### Tuning the film height of GaSe (single layer) through the biaxial strain in its plane

The aim of this part of the work was to locate the biaxial strain in its plane for which the film height of GaSe (single layer) equals 4.803 Å within a tolerance of 0.006 Å. The calculations were carried out with PBEsol in VASP 6.6.1. Since runs are possible only at -2, -1, 0, +1 and +2 %, the answer is restricted to these values.

An initial calculation at 0 % yields 4.783 Å. The result lies below the target. Because one run alone does not indicate the direction of change, we carried out a second calculation at +1 %, which yields 4.749 Å. Drawing a straight line through the last two points suggests that the target is reached at roughly -0.6 %. At the nearest available setting, -1 %, the calculation yields 4.815 Å. Between the neighbouring settings -1 % and 0 % the result passes the target of 4.803 Å, yet neither setting gives a value within the tolerance, so the search concluded without a match. The nearer result belongs to -1 % (4.815 Å), and interpolating linearly suggests the target would be met at about -0.6 %.

The runs described above are summarized in the following table in the sequence in which they were made.

| strain (%) | height (Å) |
|---|---|
| 0 | 4.783 |
| 1 | 4.749 |
| -1 | 4.815 |